Target: a minimum optical phonon frequency of 185.71 cm⁻¹, within 8.00 cm⁻¹, among 9 crystals that contain nickel. Calculations are optB88-vdW in VASP, one candidate per run.

I collected the mean nearest-neighbour distance of the candidates from earlier calculations:

```
candidate,structure,mean nearest-neighbour distance (Å)
Al2CoNi,Heusler,2.486
NbNiSi,half-Heusler,2.456
Al3NiCu2,P4/mmm,2.537
NiW,Pmma,2.614
TiNi3,Cu3Au type,2.546
Al3NiAg2,P4/mmm,2.658
TaNiSi,half-Heusler,2.455
NiSi2,fluorite,2.366
NiMo,Pmma,2.602
```

Earlier results for crystals that contain nickel show that those with a larger mean nearest-neighbour distance mostly have a lower minimum optical phonon frequency. I use this to choose the next candidate. The first candidate is NbNiSi, and its minimum optical phonon frequency comes out as 248.10 cm⁻¹. Too high. I moved to Al3NiCu2, whose mean nearest-neighbour distance is larger (2.537 Å), and got 109.02 cm⁻¹. The linear estimate from the last two results is a mean nearest-neighbour distance of about 2.492 Å. The closest remaining candidate is Al2CoNi, at 2.486 Å, which gives 188.07 cm⁻¹. This is within tolerance, so the search ends here after three runs.